We want the pressure at which TiNbPb2O6 (P4/mmm) has a lattice parameter a of 3.956 Å, to within 0.003 Å. The runs below use PET-OMAD-S in UPET. For this question, the choice is limited to 0, 2.5, 5 and 10 GPa, since those are the only settings at which runs are possible.

A first calculation at 0 GPa returns 3.990 Å. The current value is too high, and pressure usually shortens the lattice parameters. This points to 5 GPa as the next setting. The run gives 3.955 Å. That meets the target within the tolerance, which ends the search after two runs. An interpolation between the runs places an exact 3.956 Å at about 4.86 GPa.